# Finding the strain along [111] under uniaxial stress that gives PbSe (rock salt) a chosen density

For PbSe (rock salt), which strain along [111] under uniaxial stress gives a density of 8.109 g/cm³, to within 0.005 g/cm³? Calculations with rSCAN, run in GPAW, will tell us. Calculations can only be run at the following settings: -3.6, -2.4, -1.2 and 0 %.

The first run, at 0 %, gives 8.075 g/cm³. Our value is too low. It is known that stretching a crystal usually lowers its density, so the search continues with -2.4 %. This gives 8.137 g/cm³. A straight line through the last two runs reaches the target at about -1.3 %. The nearest available setting is -1.2 %, which gives 8.106 g/cm³. The target of 8.109 g/cm³ is met within the tolerance, and the search ends here.

Below is a summary of all the runs, kept in the order in which they were made.

```
strain (%)  density (g/cm³)
0                     8.075
-2.4                  8.137
-1.2                  8.106
```